We search for the biaxial strain in the (010) plane that brings the density of Ti2NbGe6 (C222) to 7.43 g/cm³ within 0.02 g/cm³, using PBE in ABINIT 10.8.3. We can run calculations only at -3, -2, -1 and 0 %.

We start at 0 % and obtain 7.09 g/cm³. The current result is too low, and stretching a crystal usually lowers its density. The search therefore tries −1 % next and obtains 7.20 g/cm³.

A straight line through the last two runs reaches the target at about −3.1 %. The nearest available setting is −3 %, which gives 7.43 g/cm³. The result lies within the tolerance, which ends the search after three runs.

The table below lists every run described above, in the order we made them.

| strain (%) | density (g/cm³) |
|---|---|
| 0 | 7.09 |
| −1 | 7.20 |
| −3 | 7.43 |